The task was to find which of 12 crystals of three elements had an electronic permittivity of 5.787, within 0.200. The electronic permittivity was calculated with PBEsol in the unnamed code for one candidate at a time. The table below lists the minimum direct gap of each candidate, taken from earlier calculations.

| candidate | structure | minimum direct gap (eV) |
|---|---|---|
| SrAg2O2 | I4_1/amd | 1.51 |
| SrZrO3 | I4/mcm | 3.75 |
| Al3As2P | P3m1 | 2.12 |
| Si3SnC4 | P3m1 | 2.52 |
| Na2CO3 | C2/m | 3.99 |
| VCu3S4 | P-43m | 1.41 |
| CsAs4F13 | I-4 | 5.47 |
| KTaO3 | Cmmm | 2.80 |
| MgCdTe2 | P-4m2 | 1.43 |
| ScAuO2 | R-3m | 1.79 |
| MgHfF6 | R-3 | 7.58 |
| HfTiO4 | I4_1/a | 3.39 |

Earlier results for crystals of three elements showed that those with a larger minimum direct gap mostly had a lower electronic permittivity, and this was used to guide the choice of candidates.

1. The search began with MgCdTe2. Its electronic permittivity came out as 6.964.
2. The value was too high. The next candidate therefore had a larger minimum direct gap: Si3SnC4, with 2.52 eV, which gave 7.842.
3. For Si3SnC4, the result went the wrong way, against the rule of thumb. The minimum direct gap was therefore not the whole story, and the search continued. Since the result was above the target, I moved to a larger minimum direct gap and took SrZrO3 (3.75 eV). This gave 4.675.
4. A linear estimate based on the last two results gave a minimum direct gap of about 3.32 eV. The closest remaining candidate, HfTiO4 at 3.39 eV, gave 5.843.

Since this was close enough to 5.787, this crystal was the one looked for and the search ended after four runs.